The aim is to determine the biaxial strain in the (0001) plane at which the band gap of ScInO3 (R32) reaches 2.74 eV to within 0.02 eV. The question is addressed through calculations with RPBE in SIESTA. Runs were possible at -4.5, -3, -1.5 and 0 % only, and the discussion below is confined to these settings.

A first run is made at 0 %, yielding 2.60 eV.

With the initial run placed at the end of the range and its result lying below the target, every remaining candidate setting lies on a single side. Of these, −3 % is taken next, and it gives 2.87 eV.

The straight line defined by the last two results crosses the target at roughly −1.6 %. The run at −1.5 %, the nearest setting, gives 2.75 eV.

This lies within the tolerance, and the search therefore ends after three runs.